# Screening lead-doped crystals for a given substitution energy

The task is to pick out, from 10 lead-doped crystals, a crystal whose substitution energy is 2.1 eV within 0.3 eV. Candidates are run one after another with r2SCAN in the unnamed code. Previously calculated change in volume per atom per candidate:

```
candidate,crystal structure,defect,change in volume (%)
SrCu2Sb2,Cmme,"Pb-doped, cell of 30 atoms",0.5
HfTi2CN2,Imm2,"Pb-doped, cell of 30 atoms",4.1
Ti3Ga,P6_3/mmc,"Pb-doped, cell of 24 atoms",2.4
InNi,P6/mmm,"Pb-doped, cell of 36 atoms",0.4
Al2CoAg,P4/mmm,"Pb-doped, cell of 32 atoms",3.2
VO2,P4_2/mnm,"Pb-doped, cell of 24 atoms",5.4
Sc3AlN4,R-3m,"Pb-doped, cell of 32 atoms",1.6
Ga4InCu3O8,Pmm2,"Pb-doped, cell of 32 atoms",5.5
Zn2GeSnAs4,I-4,"Pb-doped, cell of 40 atoms",0.5
Ta2Si,I4/mcm,"Pb-doped, cell of 24 atoms",1.6
```

Guide for the search: among lead-doped crystals, the change in volume per atom and the substitution energy have mostly risen together in earlier results, a larger change in volume per atom going with a higher substitution energy. Run 1: Pb-doped VO2, with a substitution energy of 5.6 eV. Since the last result is too high, tried Pb-doped Al2CoAg (a smaller change in volume per atom, 3.2 %) and got 2.6 eV. From a linear estimate the target should lie at a change in volume per atom of about 2.8 %. The nearest candidate still untried is Pb-doped Ti3Ga, at 2.4 %, which gives 1.1 eV. No crystal found. From what has been calculated, and from the rule the search followed, a suitable crystal ought to have a change in volume per atom somewhere between 2.4 % and 3.2 %. None of the candidates not yet tried sits in that interval. The nearest value obtained was that of Pb-doped Al2CoAg, 2.6 eV.